**Target mean nearest-neighbour distance within a set of crystals that contain sulfur**

The aim is to find which of 13 crystals that contain sulfur has a mean nearest-neighbour distance of 2.5885 Å, to within 0.0200 Å. The mean nearest-neighbour distance is calculated for one candidate at a time with MACE-MPA-0 in MACE.

The mean atomic mass is already known for every candidate and is listed below.

| candidate | mean atomic mass (u) |
|---|---|
| Zr2HfS3 (R32) | 76 |
| Y4S5O (P2_12_12) | 53 |
| Cd2PbS3 (P-3m1) | 88 |
| Al2HgS4 (I-4) | 55 |
| Cd4HgS5 (R3m) | 81 |
| Ge3Sn2Se4S (Cm) | 80 |
| Al2CS (P3m1) | 25 |
| Cs2Y2S3O (Pm) | 69 |
| ZnPbSeS (R3m) | 96 |
| Sb2CS (P6_3/mmc) | 72 |
| Ge2SeS3 (Imm2) | 53 |
| MgZn4S5 (I-4) | 45 |
| Cu2SnS3 (Cc) | 57 |

For crystals that contain sulfur, previous results indicate that the mean nearest-neighbour distance is mostly larger where the mean atomic mass is higher, and the search makes use of this.

First to be calculated is Cu2SnS3, with a mean nearest-neighbour distance of 2.3289 Å.

Since the result is below the target, Cd4HgS5 is chosen next for its higher mean atomic mass of 81 u. Its result is 2.5748 Å.

That matches the target of 2.5885 Å to within tolerance, so this crystal is the one sought, found after two runs.